Films that contain selenium: search for a given ionisation energy

The question was which of 10 films that contain selenium has an ionisation energy of 5.856 eV, within 0.050 eV. We calculated the ionisation energy for one candidate at a time with HSE06@PBE in GPAW. The crystal structures had been relaxed with PBE before these calculations. From earlier calculations we had the following values of band gap for the candidates.

| candidate | crystal structure | film | band gap (eV) |
|---|---|---|---|
| Ga2SeS2(100) | Imm2 | 5.6 Å | 2.690 |
| GeSn2Te2Se(11-20) | P3m1 | 6.5 Å | 0.900 |
| MgZnSe2(11-20) | P3m1 | 8.3 Å | 3.194 |
| Cd3SeS2(11-20) | P3m1 | 4.3 Å | 2.866 |
| Pb6SeS5(10-10) | P-3m1 | 7.4 Å | 1.549 |
| AlGaSe3(010) | Cc | 6.8 Å | 2.304 |
| HgSe(10-10) | P3_221 | 4.9 Å | 1.599 |
| MgCdSe2(11-20) | P3m1 | 4.3 Å | 3.425 |
| Te5Se(100) | C2 | 17.5 Å | 0.711 |
| ZnCd3Te2Se2(010) | Cm | 8.9 Å | 2.091 |

Earlier results for films that contain selenium showed that those with a larger band gap mostly have a higher ionisation energy. This guided the choice of candidates.

The search began with Pb6SeS5(10-10). Its ionisation energy was 5.551 eV.

Too low. The next candidate, ZnCd3Te2Se2(010), had a larger band gap of 2.091 eV and came out at 5.979 eV.

This was too high, so a crystal with a smaller band gap came next: HgSe(10-10), whose band gap is 1.599 eV. It gave 5.840 eV.

It was within the tolerance, so this crystal was the one sought and the search stopped.